Calculations with PET-MAD-S 1.6 in UPET 0.3.1 were used to find which of 15 crystals that contain carbon has a density of 7.432 g/cm³, within 0.400 g/cm³. We calculated one candidate at a time.

Each candidate is listed below with its known mean atomic mass.

```
candidate    structure  mean atomic mass (u)
Na6CS            P-6m2                    23
HfSiCN              Cm                    58
ZrMoCN             R3m                    53
Cr3C2N           P-62m                    32
BaPd2SeC          P4mm                    88
Ge2Pb9C           P3m1                   169
Hf2TaNbC4       P4/mmm                    85
V3W2C5           I-4m2                    58
SiC               Fmmm                    20
Zr2CN             R-3m                    52
TaNbC2           Fd-3m                    74
Ta2C             Fd-3m                   125
HfNb4C2N3         R-3m                    62
Ti3Nb3Al2C4       P3m1                    44
HfSi4C5             Cm                    35
```

Earlier results for crystals that contain carbon show that those with a higher mean atomic mass mostly have a higher density. This trend guides the choice of candidates.

We started with HfNb4C2N3, which gave 9.110 g/cm³. Since the value was above the target, we chose a crystal with a lower mean atomic mass. The choice was Ti3Nb3Al2C4, at 44 u, which gave 5.592 g/cm³. A linear estimate based on the last two results points to a mean atomic mass of about 53 u. The next candidate was therefore ZrMoCN, at 53 u, which gave 7.811 g/cm³. It is therefore the crystal that was looked for. The search required three runs.